# Selecting a crystal by band gap from a set of crystals of space group Ibam

Consider 12 crystals of space group Ibam. Using PBE in VASP, we calculate the band gap candidate by candidate until one reaches 2.1 eV within 0.1 eV.

The table below lists, for each candidate, the formation energy obtained in earlier calculations.

| candidate | formation energy (eV/atom) |
|---|---|
| Cs2CoS2 | −0.765 |
| Lu2Ru3Si5 | −0.813 |
| Lu2Fe3Si5 | −0.680 |
| Ba2ZnSb2 | −0.871 |
| Na2ZnSe2 | −0.936 |
| Sr2SI2 | −1.860 |
| Sr2SBr2 | −2.080 |
| Li3FeN2 | −0.419 |
| K2NaAlP2 | −0.566 |
| LiAg3O2 | −0.604 |
| Sr2SCl2 | −2.229 |
| Na2CdAu4S4 | −0.503 |

For crystals of space group Ibam, earlier results indicate that formation energy and band gap mostly run against each other. A higher formation energy tends to mean a smaller value of band gap, and we let this steer the search.

1. The search opens with Ba2ZnSb2, whose band gap is 0.3 eV.
2. That falls short, so we pick a candidate with a lower formation energy, namely Sr2SI2 (−1.860 eV/atom), which yields 3.1 eV.
3. Since the result is too high, we choose Na2ZnSe2, whose formation energy of −0.936 eV/atom is higher. The calculation gives 1.8 eV.

Having completed three runs, we can state the outcome of the exercise. The rule of the search, read against the results obtained, requires a formation energy between −1.860 eV/atom and −0.936 eV/atom if the crystal is to reach 2.1 eV. Since none of the remaining candidates has a formation energy in that range, the search stops here without a match, the nearest result being 1.8 eV for Na2ZnSe2.